Identifying, among crystals that contain lead, a crystal with a given maximum zone-centre phonon frequency without LO shift

Which of 12 crystals that contain lead comes to a maximum zone-centre phonon frequency without LO shift of 844 cm⁻¹, within 30 cm⁻¹, was determined through successive SevenNet-0 calculations in SevenNet, one candidate per run.

The table below gives the known mean atomic mass of every candidate.

| candidate | mean atomic mass (u) |
|---|---|
| MnPbSe2 (I4_1/amd) | 105.02 |
| CaZrHfPbO6 (F-43m) | 61.30 |
| BaScNbPbO6 (R3) | 57.84 |
| BaHf2PbO6 (Pmm2) | 79.75 |
| Pd8SiPb3 (P-6m2) | 125.09 |
| Pd3GePb2 (R-3m) | 134.38 |
| Zr3Cu4Pb2 (P-62m) | 104.70 |
| RuSnPb2O6 (P4/mmm) | 73.02 |
| SrTi2PbO6 (Pmm2) | 48.65 |
| SrTi2PbO6 (P4mm) | 48.65 |
| Nb6GePb (P-6m2) | 104.66 |
| CsKPbH6O6 (R3) | 32.08 |

Among crystals that contain lead, a higher mean atomic mass has in earlier results mostly gone with a lower maximum zone-centre phonon frequency without LO shift, which served as a guide in choosing the next candidate.

For Nb6GePb, the first crystal calculated, the maximum zone-centre phonon frequency without LO shift is 183 cm⁻¹. This is too low, so a crystal with a lower mean atomic mass is taken next: BaHf2PbO6, with a mean atomic mass of 79.75 u. It gives 700 cm⁻¹. Drawing a straight line through the last two points suggests a mean atomic mass of roughly 72.81 u, and RuSnPb2O6, at 73.02 u, is the closest candidate left. Its value is 721 cm⁻¹. The straight line connecting the two most recent results reaches the target at a mean atomic mass of about 33.60 u, so CsKPbH6O6, with 32.08 u, is calculated next. It gives 3389 cm⁻¹. From the last two results, a linear estimate points to a mean atomic mass of about 71.13 u. Among the crystals not yet calculated, CaZrHfPbO6 lies nearest, at 61.30 u, and gives 839 cm⁻¹. This crystal is therefore the one that was sought, and the search ended there.